Which of the crystals that contain gallium has the transverse speed of sound we want

The question is which of 9 crystals that contain gallium has a transverse speed of sound of 2.68 km/s, within 0.07 km/s. I calculated the transverse speed of sound for one candidate at a time, with PET-OMAD-S in UPET. I looked up the mean nearest-neighbour distance for each candidate in earlier calculations. The table below lists them.

```
candidate   structure  mean nearest-neighbour distance (Å)
GaAlAs2         P-4m2                               2.4568
GaIn5Sb6         P3m1                               2.7768
AlGa4In3N8         Pm                               1.9665
NaGaS2          I-42d                               2.4012
GaInAg2Te4       Fmm2                               2.6972
ZnGa2Se4          I-4                               2.4269
GaIn4As5          R3m                               2.5809
Ga4P3N          P-43m                               2.1514
GaIn3SbN3          Pm                               2.1574
```

Among crystals that contain gallium, a larger mean nearest-neighbour distance mostly goes with a lower transverse speed of sound. That is what earlier results show. It guided my choice here. Ga4P3N came first. Its transverse speed of sound is 3.50 km/s. The value is too high. Next came GaAlAs2, with a larger mean nearest-neighbour distance of 2.4568 Å. That gives 2.86 km/s. From the last two runs, a linear estimate gives a mean nearest-neighbour distance of roughly 2.5427 Å. GaIn4As5 has 2.5809 Å, the nearest of those left. The result is 2.16 km/s. I stopped the search after three runs without a match. We were aiming for 2.68 km/s. The results and the search rule put the wanted mean nearest-neighbour distance between 2.4568 Å and 2.5809 Å. No candidate left untried has a mean nearest-neighbour distance in that window. The closest was GaAlAs2, with 2.86 km/s.